Crystals of space group Cmmm that contain calcium screened by volume per atom

This search goes through 8 crystals of space group Cmmm that contain calcium to find a volume per atom of 41.688 Å³, within 0.800 Å³. One candidate is calculated at a time, using PBE in the unnamed plane-wave code.

The mean atomic mass of every candidate is known beforehand:

| candidate | mean atomic mass (u) |
|---|---|
| Ca5GeN2 | 37.6 |
| CaSi2N2 | 24.9 |
| CaF | 29.5 |
| CaAu4 | 165.6 |
| Ca5SiN2 | 32.1 |
| CaAlBrCl3 | 42.2 |
| CaS2 | 34.7 |
| CaYB2 | 37.7 |

In crystals of space group Cmmm that contain calcium, as earlier results show, the volume per atom mostly rises with the mean atomic mass: a higher mean atomic mass goes with a larger volume per atom. This guides the search. The first candidate is CaAlBrCl3. Its volume per atom comes out as 47.231 Å³. Since the value is too high, CaSi2N2 is chosen next for its lower mean atomic mass, 24.9 u. It gives 21.194 Å³. A straight line through the last two results reaches the target at a mean atomic mass near 38.5 u. Next is CaYB2, closest at 37.7 u, which gives 27.746 Å³. The search ends without a match. Based on the results so far and the rule that guided the search, the wanted crystal should have a mean atomic mass between 37.7 u and 42.2 u. None of the untried candidates falls in that range. The closest result was that of CaAlBrCl3, at 47.231 Å³.